Calculations with r2SCAN in GPAW were used to find the pressure that brought the density of TiH2 (fluorite) to 3.991 g/cm³, within 0.007 g/cm³. Runs were possible only at 0, 1.5, 3, 4.5 and 6 GPa.

First run at 6 GPa: 4.021 g/cm³. So far the result was too high. It is known that pressure raises the density. On that basis 4.5 GPa was chosen next. It gave 3.986 g/cm³. That met the target within the tolerance. The search was closed after two runs.